Locating a wanted defect formation energy among boron vacancies

We look for the crystal among 9 boron vacancies whose defect formation energy is 6.89 eV, within 0.30 eV, and calculate the defect formation energy of one candidate at a time with PBEsol in GPAW 26.7.0.

For each candidate, earlier calculations already provide the outward shift of the neighbours. The following table summarises these values.

```
candidate	crystal structure	defect	mean outward shift of neighbours (Å)
CrB2	P6/mmm	B vacancy, cell of 23 atoms	-0.06
NaPt3B	P6/mmm	B vacancy, cell of 29 atoms	-0.05
B12AsP	R3m	B vacancy (site 3 of 4), cell of 55 atoms	0.03
AlB3P4	P-43m	B vacancy, cell of 31 atoms	-0.02
MgTiB2O6	R-3	B vacancy, cell of 39 atoms	0.28
WB	Cmcm	B vacancy, cell of 27 atoms	-0.03
B3SbAsP	P3m1	B vacancy (next to 1 As and 3 P), cell of 23 atoms	0.04
Al2B3N5	C2	B vacancy (site 2 of 2), cell of 29 atoms	0.21
MgAlB4	Immm	B vacancy, cell of 23 atoms	0.12
```

Earlier results indicate that, within boron vacancies, the defect formation energy is mostly higher where the outward shift of the neighbours is larger. This trend guides the selection.

The search starts with the B vacancy in Al2B3N5, whose defect formation energy comes out at 7.60 eV. That is too high, so the next candidate has a smaller outward shift of the neighbours: the B vacancy in B3SbAsP, at 0.04 Å. It gives 2.10 eV. Since the value is too low, the search moves to the B vacancy in MgAlB4, whose outward shift of the neighbours is larger at 0.12 Å. Its result is 2.51 eV. After three runs, the search ends without a match. The results so far and the guiding rule place the wanted crystal at an outward shift of the neighbours between 0.12 Å and 0.21 Å, yet none of the untried candidates falls in that range. The closest result belongs to the B vacancy in Al2B3N5, at 7.60 eV.